# Which of the crystals with the zinc-blende structure has the wanted band gap?

We looked for a crystal among 10 crystals with the zinc-blende structure whose band gap is 0.536 eV, with a tolerance of 0.060 eV. Each candidate was calculated in turn with revTPSS in VASP. For the crystal structures we relied on a previous relaxation done with PBE.

The table below lists the mean atomic mass of each candidate, which we already know.

```
candidate	mean atomic mass (u)
SiC	20.05
InBi	161.90
InN	64.41
InSb	118.29
SiSn	73.40
InAs	94.87
BN	12.41
GaN	41.87
HfC	95.25
SiGe	50.36
```

For crystals with the zinc-blende structure, a higher mean atomic mass usually goes along with a smaller band gap, based on earlier results. This helped us choose the next candidate.

The first candidate is InBi, and its band gap comes out as 0.000 eV.

This is too low, so next we tried a crystal with a lower mean atomic mass: InSb, whose mean atomic mass is 118.29 u. It gives 0.000 eV.

This is lower than we want, so we went to HfC, whose mean atomic mass of 95.25 u is lower. We get 0.271 eV.

A linear estimate based on the last two results gives a mean atomic mass of about 72.72 u. Of the remaining crystals, SiSn is closest at 73.40 u, and its result is 0.489 eV.

This crystal fits the target of 0.536 eV, and the search ends after four runs.